Finding the biaxial strain in the (010) plane that gives Ga2In2As3P (Fmm2) the wanted volume per atom

We looked for the biaxial strain in the (010) plane at which the volume per atom of Ga2In2As3P (Fmm2) comes to 23.79 Å³, give or take 0.04 Å³. All runs were done with PET-OMAD-S in UPET 0.3.1. Runs exist for -3, -2, -1 and 0 % and for no other settings.

Starting at 0 %, we get 24.68 Å³. The value so far is too high. Since stretching a crystal usually gives it more volume, the next setting to try is −1 %, which gives 24.37 Å³. A straight line through the last two runs reaches the target at about −2.9 %. The nearest available setting is −3 %, which gives 23.79 Å³. This lands within the tolerance around the target of 23.79 Å³, so no further runs are needed.